Which of 11 crystals that contain cadmium has a maximum zone-centre phonon frequency without LO shift of 197 cm⁻¹, within 7 cm⁻¹? To find out, I calculated the maximum zone-centre phonon frequency without LO shift for one candidate at a time. I used PBE in the unnamed plane-wave code.

The table below lists the volume per atom of each candidate. These values come from earlier calculations.

```
candidate   structure  volume per atom (Å³)
Zn2CdSe3         P3m1                 25.55
ZnCd2HgSe4         Cm                 28.29
GaCd2CuS4       I-42m                 22.41
Ba4CdHgSn2       R-3m                 38.24
CdHgTeSe          R3m                 33.26
Zn2Cd4TeS5       P3m1                 25.56
Cd4Hg2TeS5       P3m1                 27.81
ZnCdBi4          F222                 33.70
CdSe         wurtzite                 29.76
CdO          wurtzite                 16.90
MgZnCd2S4        Pmmm                 19.19
```

Among crystals that contain cadmium, a larger volume per atom mostly goes with a lower maximum zone-centre phonon frequency without LO shift. This is known from earlier results. It helps us choose the next candidate.

1. The first crystal to be calculated is CdO. It gives 418 cm⁻¹.
2. The last result is above the target. So I looked for a larger volume per atom. CdSe has a volume per atom of 29.76 Å³ and gives 173 cm⁻¹.
3. A straight line through the last two results puts the target at a volume per atom of about 28.50 Å³. Of the remaining candidates, ZnCd2HgSe4 comes nearest, with 28.29 Å³. It gives 194 cm⁻¹.

The result lies within the tolerance. This crystal is the answer, found after three runs.